Looking for a maximum zone-centre phonon frequency without LO shift of 192.9 cm⁻¹ within 7.0 cm⁻¹ among 11 crystals that contain palladium, calculating one candidate at a time with PET-OMat-S in UPET.

The mean atomic mass of each candidate is already known:

| candidate | mean atomic mass (u) |
|---|---|
| CoCuPdSn (P3m1) | 86.9 |
| CoPd5Ge3 (Amm2) | 89.9 |
| NiPdIrSi6 (Imm2) | 58.4 |
| NiPdGe (P3m1) | 79.2 |
| MnFe2Ni3Pd2 (Pmm2) | 69.4 |
| HfAlPd6 (P4/mmm) | 105.5 |
| Pd3Pt2Ge2Sn3 (P3m1) | 121.1 |
| HfFePdSi2 (I-4m2) | 79.4 |
| Co2Ni4Pd (R-3m) | 65.6 |
| CoAgPdPt (Pmmm) | 117.1 |
| MnFe2PdPt2 (P4/mmm) | 110.5 |

Among crystals that contain palladium, a higher mean atomic mass mostly goes with a lower maximum zone-centre phonon frequency without LO shift in earlier results. We use that to guide the choice.

The first run is Co2Ni4Pd, giving 290.2 cm⁻¹. Since the value exceeds the target, the next candidate is CoCuPdSn, whose mean atomic mass is higher at 86.9 u. Its result is 269.0 cm⁻¹. Too high, so we chose HfAlPd6, with a higher mean atomic mass of 105.5 u. It gives 234.2 cm⁻¹. The last result is above the target, so the search moves to a higher mean atomic mass. CoAgPdPt, with 117.1 u, gives 209.4 cm⁻¹. Since the value exceeds the target, the next candidate is Pd3Pt2Ge2Sn3, whose mean atomic mass is higher at 121.1 u. Its result is 193.9 cm⁻¹. This is the crystal we were looking for, found after five runs.